# The lattice parameter c of K2InAuI6 (P4/mmm) as a function of pressure

We searched for the pressure that brought the lattice parameter c of K2InAuI6 (P4/mmm) to 11.1347 Å, to within 0.0300 Å, using SevenNet-0 calculations in SevenNet. Only a fixed set of settings was available for the simulations: 0, 2, 4 and 6 GPa.

The first run, at 0 GPa, gave 11.7877 Å. With the current value too high, the search drew on a basic fact: pressure usually shortens the lattice parameters. Following it, the next run was made at 2 GPa and gave 11.5413 Å. The last two runs, joined by a straight line, pointed to roughly 5.3 GPa. At 6 GPa, the closest setting on offer, the result was 11.1309 Å. The value was within the tolerance of the target, which ended the search after three runs.